Which of 13 crystals of two elements has a bulk modulus of 126.88 GPa, within 7.00 GPa? Bulk modulus is calculated for one candidate at a time with AM05 in SIESTA. Table: volume per atom per candidate, from earlier calculations.

| candidate | volume per atom (Å³) |
|---|---|
| Si3Ge (P-4m2) | 20.987 |
| CdTe (wurtzite) | 35.191 |
| InN (rock salt) | 12.818 |
| NiSb (NiAs type) | 16.958 |
| Ag3Pt (Cu3Au type) | 16.213 |
| KI (rock salt) | 45.314 |
| CdS (wurtzite) | 25.332 |
| CdAu (CsCl type) | 18.299 |
| GaSb (wurtzite) | 29.241 |
| HfN (rock salt) | 11.411 |
| NaAg2 (P6/mmm) | 19.112 |
| Ni3Au (Cu3Au type) | 11.982 |
| InAs (wurtzite) | 28.872 |

In earlier results for crystals of two elements, volume per atom and bulk modulus mostly move in opposite directions: a larger volume per atom means a lower bulk modulus. This informs which candidate is tried. For CdS, the first candidate, the calculation gives 56.41 GPa. The value is too low. NiSb, whose volume per atom is smaller at 16.958 Å³, is calculated next and gives 128.61 GPa. The result matches 126.88 GPa, so this crystal is the one sought. The search ends after two runs.